The question is which of 12 films that contain antimony has a surface energy equal to 0.53 J/m² to within 0.02 J/m². Candidates are calculated one after another with PET-OMat-S+D3(BJ), using UPET 0.3.1.

For each candidate, the mean nearest-neighbour distance from earlier calculations is as follows.

| candidate | crystal structure | film | mean nearest-neighbour distance (Å) |
|---|---|---|---|
| InSb(110) | zinc blende | 18.8 Å | 2.833 |
| Al4GaSb4As(010) | Cm | 8.7 Å | 2.579 |
| Al6SbAs5(10-10) | P31m | 6.1 Å | 2.454 |
| Ga4InSbAs4(11-20) | R3m | 8.3 Å | 2.496 |
| InBSbP(11-20) | P3m1 | 3.9 Å | 2.130 |
| RhSb3(110) | Im-3 | 3.3 Å | 2.547 |
| LuY2Ni3Sb3(11-20) | P3m1 | 9.0 Å | 2.607 |
| Ga2In3Sb2As3(11-20) | R3m | 8.6 Å | 2.596 |
| ZnSnSb2(110) | I-42d | 4.5 Å | 2.694 |
| AlIn4Sb3As2(11-20) | R3m | 4.5 Å | 2.654 |
| In4SbAs3(11-20) | P3m1 | 4.4 Å | 2.645 |
| Al2Ga3Sb5(11-20) | R3m | 4.3 Å | 2.633 |

Earlier results for films that contain antimony show that those with a larger mean nearest-neighbour distance mostly have a lower surface energy. This guides the choice of candidates. The first candidate is Al2Ga3Sb5(11-20). Its surface energy is 0.61 J/m². Since the value exceeds the target, the search moves to a larger mean nearest-neighbour distance. ZnSnSb2(110), at 2.694 Å, gives 0.56 J/m². To lower the result, InSb(110) is chosen, whose mean nearest-neighbour distance is larger (2.833 Å). Its value is 0.53 J/m². This is the crystal that was looked for. No further candidates are examined.